I searched for the strain along [001] under uniaxial stress that gives Mg2SiSnN4 (I-4) a transverse strain of -0.27 %, accepting a deviation of 0.06 %. All runs used PBE with the unnamed code. Calculations can only be run at the following settings: -1.6, -0.8, +0.8 and +1.6 %.

At +1.6 %, the calculation gives -0.61 %. At this point the result is too low. It is known that a crystal that is stretched in one direction usually shrinks across it, so the search moves to +0.8 %. This gives -0.31 %. That is close enough to the target of -0.27 %, and the search concludes after two runs.